Task: find the share of P replaced by As that gives ZnGeP2 (I-42d) a maximum zone-centre vibration frequency of 360.88 cm⁻¹, within 2.00 cm⁻¹. The answer comes from PBE calculations done in the unnamed code. A run can be set up at 0, 25, 50 and 75 %, but not at any other setting.

A first run at 0 % gives 372.55 cm⁻¹. The result of the first run, taken at an end of the available settings, is too high. This leaves the settings on one side only. With 50 %, the calculation gives 340.17 cm⁻¹. A straight line through the last two points crosses the target at about 18 %. Of the available settings, 25 % is nearest. It gives 361.89 cm⁻¹. That meets the target within the tolerance, so the search finishes with three runs.